## Locating the pressure at which SrSnO3 (I4/mcm) reaches the wanted minimum direct gap

At which pressure does the minimum direct gap of SrSnO3 (I4/mcm) come to 2.953 eV, within 0.020 eV? We answer this with r2SCAN runs in VASP. We can run the calculations only at 0, 1.5, 3 and 6 GPa.

The run at 0 GPa gives 2.522 eV. The value from the first run, at an end of the range, is too low. The search therefore continues on the remaining side with 3 GPa, and the result is 2.743 eV. We fit a straight line to the last two runs, which hits the target near 5.9 GPa. The run at 6 GPa, closest to that, gives 2.954 eV. That lies close enough to 2.953 eV, and the search ends after three runs.

Here are the runs from this entry, in the order they ran.

```
pressure (GPa)  minimum direct gap (eV)
0                                 2.522
3                                 2.743
6                                 2.954
```